Among 12 crystals that contain gallium, we look for an elastic constant C11 of 174 GPa, within 9 GPa, and run r2SCAN in VASP on one candidate at a time. Earlier calculations give the volume per atom of each candidate, as the table lists.

| candidate | volume per atom (Å³) |
|---|---|
| ScGaCu2O4 (P-3m1) | 11.91 |
| Al4GaSb2As3 (I-4m2) | 25.28 |
| Ga2CdPbAs4 (I-42m) | 26.20 |
| GaIn2Bi2P (I-4m2) | 31.76 |
| V2Ga (I4/mmm) | 13.72 |
| GaBiO3 (cubic perovskite) | 11.51 |
| GaIn2As2P (I-4m2) | 25.60 |
| Ga4InAs5 (I-4) | 23.80 |
| Ga2InAs3 (I-4m2) | 24.60 |
| Y3GaN4 (R-3m) | 13.32 |
| GaBP2 (P-4m2) | 15.65 |
| Ga2TeSe2 (I4_1md) | 29.13 |

Among crystals that contain gallium, a larger volume per atom mostly goes with a lower elastic constant C11, according to earlier results. The search uses this to pick the next candidate.

We begin with GaBiO3, which gives 336 GPa. The result exceeds the target. We therefore pick Ga4InAs5, whose volume per atom is larger at 23.80 Å³, and obtain 119 GPa. Since the value lies below the target, we choose a smaller volume per atom and calculate GaBP2 (15.65 Å³), which gives 247 GPa. The search rule, applied to the results so far, puts the volume per atom of the wanted crystal between 15.65 Å³ and 23.80 Å³. No remaining candidate has a volume per atom in that window, so the screening stops here. The nearest value comes from Ga4InAs5, with 119 GPa.